Which of the crystals that contain niobium has the wanted effective electron mass

Among 10 crystals that contain niobium, the question is which has an effective electron mass of 2.6 mₑ, within 0.1 mₑ. To answer it, candidates are calculated in turn with LAK in VASP 6.6.1. Before these calculations, the structures had been relaxed with another method, PBE. The following table collects the band gap of the candidates from earlier calculations.

```
candidate,band gap (eV)
Sc2TaNbO8 (C2),3.9
NaLiTaNbO6 (R3),3.8
TaNbAl2O8 (I-4),3.6
Lu2TaNbO8 (C2),4.1
ScNbO4 (Cmmm),2.6
NbTl6AsSe8 (P-43m),1.4
NaLiTaNbS6 (R3),1.3
Na2TaNbO6 (R3),3.3
Y2TaNbO8 (C2),4.2
Na2TaNbS6 (R3),1.3
```

Within crystals that contain niobium, the effective electron mass has mostly been larger where the band gap is larger, according to earlier results. This rule, limited to crystals that contain niobium, steers the choice of candidates. For Na2TaNbS6, the first candidate, the calculated effective electron mass is 0.5 mₑ. The value is too low. A larger band gap should help, so TaNbAl2O8 (3.6 eV) is next. Its result is 3.3 mₑ. A linear estimate from the last two results places the target near a band gap of 3.0 eV. The closest remaining candidate is Na2TaNbO6, at 3.3 eV. It gives 0.8 mₑ. The search stops here without a result. Applied to the results so far, the rule used in this search narrows the band gap of the wanted crystal to the interval from 3.3 eV to 3.6 eV. No untried candidate lies in that interval. The closest computed value is 3.3 mₑ, which is that of TaNbAl2O8.